### Searching crystals of space group P4/mmm for a target net spin moment per atom

Which of 10 crystals of space group P4/mmm has a net spin moment per atom of 1.033 μB, within 0.040 μB? The net spin moment per atom is calculated with r2SCAN in the unnamed code, one candidate at a time. The structures used here come from an earlier relaxation with PBE.

Previous calculations supply the density of states near the Fermi level for all candidates. They are collected in the following table.

```
candidate  DOS within 0.2 eV of the Fermi level (states/eV per atom)
Ti2NbPbO6                                                      0.315
ZrTi2PbO6                                                      0.542
Al2CoRh                                                        0.269
CoPt                                                           0.775
Sr2TiRuO6                                                      0.127
FeHgPt2                                                        0.541
YTiAl2O6                                                       0.131
FeMo                                                           0.654
KLaCr2O6                                                       0.392
KLaV2O6                                                        0.239
```

Among crystals of space group P4/mmm, a higher density of states near the Fermi level mostly goes with a larger net spin moment per atom, as earlier results show. The search uses this to pick candidates.

We start with Al2CoRh and obtain 0.094 μB. Below the target: the next choice is CoPt, with a higher density of states near the Fermi level of 0.775 states/eV per atom, giving 1.221 μB. A straight line through the last two results puts the target at a density of states near the Fermi level of about 0.691 states/eV per atom. Of the remaining candidates, FeMo comes nearest, at 0.654 states/eV per atom, and gives 1.034 μB. This crystal is the one sought, and the search ends.